The target is a density of 8.4 g/cm³, within 0.3 g/cm³. There are 11 crystals that contain carbon to choose from. Candidates are calculated one by one, using rev-vdW-DF2 in CP2K.

The mean atomic mass is already available for all candidates. The table gives it.

\begin{tabular}{lrr}
\hline
candidate & structure & mean atomic mass (u) \\
\hline
ZrTa2C3 & P-3m1 & 81.53 \\
Ta2Nb3WC3N3 & P31m & 75.21 \\
Zr4CN2 & I4/mmm & 57.85 \\
TaNb2C3 & Immm & 67.13 \\
Nb3C2 & P-3m1 & 60.55 \\
Zr3C2 & P-3m1 & 59.54 \\
SiGe3C4 & P3m1 & 36.75 \\
PbC3 & P-4m2 & 60.81 \\
Si4Ge2PbC3 & R3m & 50.08 \\
Hf2V2WC5 & R-3m & 70.28 \\
GePb5C4 & R3m & 115.67 \\
\hline
\end{tabular}

Among crystals that contain carbon, a higher mean atomic mass mostly goes with a higher density. Earlier results show this. We use it to pick the next candidate. First comes Hf2V2WC5. Its result is 11.1 g/cm³. The value is too high. The next crystal, Si4Ge2PbC3, has a lower mean atomic mass: 50.08 u. It gives 5.3 g/cm³. Use a straight line through the two latest results. It suggests a mean atomic mass of about 60.88 u. The nearest candidate left is PbC3, at 60.81 u. It gives 8.3 g/cm³. This crystal meets the target of 8.4 g/cm³. The search is complete.